The question for InSb (wurtzite) is which biaxial strain in the (0001) plane puts its mean nearest-neighbour distance at 2.7749 Å, allowing 0.0010 Å either way. We find out with PET-OMAD-S+D3(BJ) calculations in UPET. The settings available for the runs were -1.5, -1, -0.5 and 0 %, and no others.

Starting with -0.5 %, we get 2.7784 Å. The value so far is too high. Since stretching a crystal usually moves its atoms apart, the next setting should lie on the side that corrects this, so we try -1.5 %, which gives 2.7652 Å. A straight line through the last two runs reaches the target at about -0.77 %. The nearest available setting is -1 %, which gives 2.7720 Å. The search ends without a match. The target of 2.7749 Å falls between the results for the neighbouring settings -1 % and -0.5 %, but both miss it by more than the tolerance. Of the two, -1 % comes closest with 2.7720 Å, and a straight line between them meets the target at about -0.77 %.